This entry searches for the biaxial strain in the (001) plane at which Ge2Sb2Te4Se (Cm) has a mean nearest-neighbour distance of 2.7992 Å, within 0.0007 Å. All runs use PET-OMat-S in UPET. Runs are available only at -1.5, -0.75, 0, +0.75 and +1.5 %.

The first run is at 0 %. It gives 2.7945 Å. The result is too low. One point does not give a direction. So the next run is at −1.5 %, giving 2.7995 Å. That is close enough to 2.7992 Å. Search done after two runs. An interpolation between the runs puts exactly 2.7992 Å at about −1.410 %.